Finding the strain along [1-100] under uniaxial stress that gives SnS2 (CdI2 type) its target mean nearest-neighbour distance

This search fixes the strain along [1-100] under uniaxial stress for which SnS2 (CdI2 type) reaches a mean nearest-neighbour distance of 2.556 Å, give or take 0.001 Å. Calculations: PBE+D3(BJ), Quantum ESPRESSO 7.5. The setup allows runs at -2.25, -1.5, -0.75 and 0 % and at no other settings.

The run at 0 % gives 2.583 Å.

The current value is too high. Because stretching a crystal usually moves its atoms apart, the search continues with −1.5 % and gets 2.564 Å.

From the last two runs a straight line gives roughly −2.13 %. We take −2.25 % as the nearest setting. Result: 2.555 Å.

That is within the tolerance. The search takes three runs in total.